## Identifying a crystal with the required minimum direct gap from among crystals that contain gallium

Which of 12 crystals that contain gallium has a minimum direct gap of 4.7 eV, within 0.1 eV? Candidates are calculated one by one, using MS2 in GPAW. The geometries used here are those obtained from an earlier relaxation with PBEsol.

For guidance, the mean atomic mass of each candidate, already known, is tabulated below.

```
candidate          mean atomic mass (u)
AlGaSbAs (P3m1)                   73.35
Rb2GaAuF6 (Fm-3m)                 55.16
Ga2AsP (R3m)                      61.34
Al2GaN3 (I-4m2)                   27.62
Ga2O3 (R3m)                       37.49
AlGa7Sb2P6 (Pm)                   59.03
BaGa2Si2O8 (P-3)                  35.46
MnGa2O4 (spinel)                  36.91
Ga2AsP (C2/m)                     61.34
AlGa2P3 (Cm)                      43.23
GaAlSb2 (P3m1)                    85.06
GaInP2 (P3m1)                     61.62
```

In crystals that contain gallium, earlier calculations show the minimum direct gap tending to be smaller when the mean atomic mass is higher. Candidates are chosen with this in mind. AlGa7Sb2P6 was calculated first and gives 0.5 eV. Next comes BaGa2Si2O8, chosen for its lower mean atomic mass of 35.46 u because the last result was too low, and it yields 4.7 eV. The result lies within tolerance of the target of 4.7 eV, so the search closes with this crystal.